Among 9 crystals of space group Cmcm, one is sought whose density lies within 0.400 g/cm³ of 4.797 g/cm³. Candidates are calculated one after the other, using SevenNet-l3i5 in SevenNet.

The table below gives the known mean atomic mass of every candidate.

| candidate | mean atomic mass (u) |
|---|---|
| LuRe2SiC | 117 |
| Fe4O5 | 34 |
| Si | 28 |
| Ru2Re | 129 |
| TaSbSe5 | 100 |
| ZnSn2O5 | 48 |
| LaPO4 | 39 |
| LaSi | 83 |
| Hf3Co2Si3 | 92 |

Among crystals of space group Cmcm, those with a higher mean atomic mass mostly have a higher density. The search uses this as a guide.

LaPO4 is calculated first. It gives 5.416 g/cm³. The result is above the target. The next candidate should have a lower mean atomic mass. Fe4O5, at 34 u, gives 5.357 g/cm³. Too high. Si is chosen next for its lower mean atomic mass of 28 u. The result is 2.120 g/cm³. Search closed without a match after three runs. The results so far and the search rule put the wanted mean atomic mass between 28 u and 34 u. No untried candidate has a mean atomic mass in that interval. The closest result was that of Fe4O5, at 5.357 g/cm³.